**Which strain along [0001] under uniaxial stress brings ZnS (wurtzite) to the wanted transverse strain**

Here is how I looked for the strain along [0001] under uniaxial stress that brings the transverse strain of ZnS (wurtzite) to 0.274 %, within 0.030 %. All runs used PBEsol in VASP. Keep in mind that the calculations can only be done at -1, -0.5, +0.5 and +1 %.

The first run, at +0.5 %, gave -0.124 %. With the current value too low, and given that a crystal that is stretched in one direction usually shrinks across it, the sensible next step was -0.5 %. It produced 0.127 %. Going by a straight line through the last two points, about -1.09 % should hit the target. The nearest setting, -1 %, gave 0.255 %. That was close enough, so the search ended after three runs.